At what biaxial strain in the (100) plane does Y2Si2O7 (C2/m) reach a density of 3.954 g/cm³, to within 0.005 g/cm³? Calculations with PET-OMat-S in UPET 0.3.1 can settle this. Only the following settings are available for the runs: -0.75, 0, +0.75 and +1.5 %.

Starting at 0 %, the run gives 3.920 g/cm³. At this point the result is too low. The physics helps here: stretching a crystal usually lowers its density. So -0.75 % is the sensible next step, and it returns 3.954 g/cm³. That is within the tolerance, so the search stops here.